At which pressure does the mean nearest-neighbour distance of TaVSe5 (I4mm) reach 2.3333 Å, within 0.0020 Å? This is determined here through PET-MAD-S 1.6 calculations in UPET. The admissible settings are limited to 0, 0.5, 1, 1.5 and 2 GPa.

The first run, at 0 GPa, gives 2.3652 Å.

At this stage the result is too high. It is known that pressure usually brings the atoms closer together. The search therefore moves to 0.5 GPa, where the value is 2.3546 Å.

The straight line through the previous two results meets the target at about 1.50 GPa. Taking the nearest available setting, 1.5 GPa, the value obtained is 2.3377 Å.

Because the previous step fell short, the search proceeds further, to 2 GPa. The value obtained is 2.3296 Å.

No available setting meets the tolerance. The target of 2.3333 Å lies between the results for 1.5 GPa and 2 GPa, which are neighbouring settings, yet neither result is close enough. The nearest is 2 GPa, with 2.3296 Å. Linear interpolation between the two results reaches the target at about 1.77 GPa.